# Selecting a crystal with a prescribed formation energy from crystals that contain tin

The task is to identify which of 12 crystals that contain tin reaches a formation energy of −1.61 eV/atom within 0.07 eV/atom. Calculations with PBE+U in VASP 6.6.1 treat one candidate at a time.

The mean atomic mass of each candidate is already known and is listed below.

```
candidate             mean atomic mass (u)
Eu2Ge4Sn3 (Cmce)                       106
K2Mn2Sn2O7 (P-31m)                      41
Fe2SnBi3O8 (Ama2)                       70
MnSnO3 (R-3)                            44
Mn2SnO4 (Imma)                          42
RbNiSn3O8 (Cm)                          48
Gd2Co3Sn5 (Ibam)                       108
Gd12Co6Sn (Im-3)                       124
CrSnB2O6 (P-1)                          29
ZrMn4Sn5O15 (Cmm2)                      46
Ba3Gd2Al5Sn (P-6m2)                     89
Li4Eu3TmSn4 (P6_3mc)                    94
```

For crystals that contain tin, earlier results indicate that the mean atomic mass and the formation energy mostly rise together: a higher mean atomic mass tends to accompany a higher formation energy. The choice of candidates follows this.

1. The calculation for Ba3Gd2Al5Sn, taken first, yields −0.23 eV/atom.
2. To bring the value down, the next candidate is K2Mn2Sn2O7, with a lower mean atomic mass of 41 u. Its result is −1.94 eV/atom.
3. A linear estimate from the last two results puts the target near a mean atomic mass of 50 u. The nearest remaining candidate is RbNiSn3O8 (48 u), which yields −1.85 eV/atom.
4. The last two results, joined by a straight line, point to a mean atomic mass of about 67 u. Fe2SnBi3O8, with 70 u, is the closest remaining candidate and gives −1.60 eV/atom.

The search ends with Fe2SnBi3O8, whose value of −1.60 eV/atom meets the target after four runs.